Which of 13 crystals of space group I-4 has a shear modulus of 30 GPa, within 5 GPa? We calculate the shear modulus with PET-MAD-S 1.6 in UPET 0.3.1, one candidate at a time.

From earlier calculations, we already know the volume per atom of each candidate. They are listed here.

| candidate | volume per atom (Å³) |
|---|---|
| Si4PbC5 | 11.7 |
| NaInW2O8 | 12.0 |
| CaAlGaSe4 | 26.9 |
| CuAgHgGeS4 | 21.5 |
| TiSi5N8 | 10.1 |
| Cu2HgSnSe4 | 24.7 |
| NaLiGa2Te4 | 32.2 |
| ZrHfGe2O8 | 10.4 |
| BeAg2SnS4 | 21.3 |
| Sr2WMoO8 | 14.6 |
| Li2AlInSe4 | 24.8 |
| MgCdGe2P4 | 22.3 |
| Si5CN8 | 8.9 |

Earlier results tell us something helpful about crystals of space group I-4: those with a larger volume per atom mostly have a lower shear modulus. We let this guide the search.

To begin, we take Cu2HgSnSe4, which gives 19 GPa. To bring the value up toward the target, we try MgCdGe2P4, with a smaller volume per atom of 22.3 Å³. The result is 33 GPa. We are now close enough to the target of 30 GPa, and this crystal is the one we wanted.